We want the biaxial strain in the (100) plane at which the in-plane stress of Zn2TeSe (P-4m2) comes to 0.948 GPa, give or take 0.100 GPa. Calculations with PBE in the unnamed code should tell us. For this study, runs are limited to -1, -0.5, +0.5 and +1 %, with nothing in between.

The first run, at +0.5 %, gives 0.471 GPa.

So far the result is too low. We know that more stretching needs more tensile stress, so that points to +1 % as the next setting. It gives 0.939 GPa. Good enough: it is inside the tolerance band around 0.948 GPa, so no further runs are needed.